Target: band gap of AlBN2 (P3m1) equal to 4.08 eV within 0.03 eV, varying biaxial strain in the (0001) plane. Method PBE, code CP2K. The input structures are PBEsol-relaxed. There are no runs outside -2, -1, 0, +1 and +2 %, so intermediate settings cannot be checked.

The initial calculation at +2 % gives 4.46 eV. Result of the first run is too high, and it was taken at the outermost setting. The search therefore continues on the only side left, with 0 %, giving 4.23 eV. A straight line through the last two runs hits the target at about −1.3 %. The nearest available setting is −1 %, which gives 4.07 eV. That is within the tolerance of the target, so the search stops here after three runs.